Biaxial strain in the (0001) plane as a control on the density of Ta2NbN3 (R32)

Using MACE-MPA-0 in MACE 0.3.16, the biaxial strain in the (0001) plane is varied until the density of Ta2NbN3 (R32) lies within 0.04 g/cm³ of 12.27 g/cm³. The available settings were limited to 0, +1.2, +2.4 and +3.6 %.

With the setting at 0 %, the first result is 12.60 g/cm³.
It is known that stretching a crystal usually lowers its density. With the current value too high, this points to +2.4 %, and the result there is 12.19 g/cm³.
Next comes +1.2 %, lying between 0 % and +2.4 %, whose results enclose the target. It gives 12.40 g/cm³.
No available setting reaches the target of 12.27 g/cm³ within the tolerance. It lies between the results for the neighbouring settings +1.2 % and +2.4 %, but neither comes close enough. The closest is +2.4 %, with 12.19 g/cm³, and a straight line between the two results reaches 12.27 g/cm³ at about +1.9 %.